### Finding the biaxial strain in the (001) plane that gives PdPtSiGe (P2_1/m) a target in-plane stress

We want to find the biaxial strain in the (001) plane that brings the in-plane stress of PdPtSiGe (P2_1/m) to -2.0 GPa, give or take 0.2 GPa, using PET-OMat-S in UPET 0.3.1. Runs can be done at -1, -0.5, +0.5 and +1 %, but not at any setting in between or beyond.

The first run, at -0.5 %, gives -0.9 GPa. The current result is too high. Given that more stretching needs more tensile stress, the setting -1 % is the sensible next step, and it yields -1.9 GPa. That falls close enough to -2.0 GPa, and the search is done.